### Search over biaxial strain in its plane for a set ionisation energy of MnBi2Te4 (single layer)

The question is which biaxial strain in its plane brings the ionisation energy of MnBi2Te4 (single layer) to 4.847 eV, within 0.020 eV. Calculations with PBE in GPAW answer it. The geometries are PBEsol-relaxed. The available settings are 0, +1.5, +3 and +6 %. No others can be run.

Run one is at 0 %. It gives 4.628 eV. The first setting lay at the edge of the range. The resulting value was too low. The search could only continue in one direction. It continued with +1.5 %. The value there is 4.747 eV. A straight line through the last two results points to roughly +2.8 %. The next run uses +3 %, the nearest setting. It yields 4.851 eV. The value falls inside the tolerance. The search took three runs in all.